The biaxial strain in the (110) plane is sought at which the minimum direct gap of GaP (zinc blende) comes to 1.47 eV (tolerance 0.04 eV). Method: PBEsol in the unnamed plane-wave code. Only the settings -1, 0, +1 and +2 % are available for runs.

Start at +1 %, which gives 1.60 eV. The value exceeds the target. A second run at +2 %, to find the direction, gives 1.38 eV. Between neighbouring settings +1 % and +2 % the result passes 1.47 eV without coming within the tolerance. Best: +2 %, 1.38 eV. Interpolated estimate: about +1.6 %.